This section determines the pressure at which the density of CuRh2Se4 (spinel) reaches 7.883 g/cm³, within 0.050 g/cm³. The question is answered by calculations with PBEsol in VASP. Only the settings 0, 5, 10, 15 and 20 GPa are accessible to calculation.

An initial calculation at 0 GPa yields 7.268 g/cm³.

The result so far is too low. The relation that pressure raises the density determines the side on which the search continues, and the calculation at 5 GPa yields 7.584 g/cm³.

A linear estimate based on the last two results places the target near 9.7 GPa. The run is therefore made at 10 GPa, the closest available setting, and yields 7.856 g/cm³.

The result is therefore close enough to the target of 7.883 g/cm³, and the search ends after three runs.